The question here is which strain along [100] under uniaxial stress brings the volume per atom of ZnNi (P4/mmm) to 11.53 Å³ within 0.01 Å³, and we address it with PBEsol in VASP 6.6.1. Because the runs could be performed only at -3, -1.5, 0, +1.5 and +3 %, the search for the wanted value is restricted to these settings.

The first run, at 0 %, gives 11.50 Å³.

The value so far was too low. Because stretching a crystal usually gives it more volume, the next run used +1.5 %, which gave 11.53 Å³.

The result falls within the tolerance, which ends the search after two runs.